Our task is to find the biaxial strain in the (0001) plane at which GaAlP2 (R3m) has a volume per atom of 20.894 Å³, within 0.030 Å³. Calculations with CHGNet 0.3.0, run in the chgnet package, will answer it. The choice is restricted to -3.6, -2.4, -1.2 and 0 %, since these are the only settings at which a run can be made.

Our first calculation is made at -3.6 %. It gives 20.256 Å³. So far the value is too low. Physics gives a clear hint here: stretching a crystal usually gives it more volume. Following that hint, we move to -1.2 % and obtain 20.695 Å³. By a straight-line estimate from the two latest runs, we need about -0.1 %. The closest setting is 0 %, which gives 20.901 Å³. That is close enough to the target of 20.894 Å³, so we stop.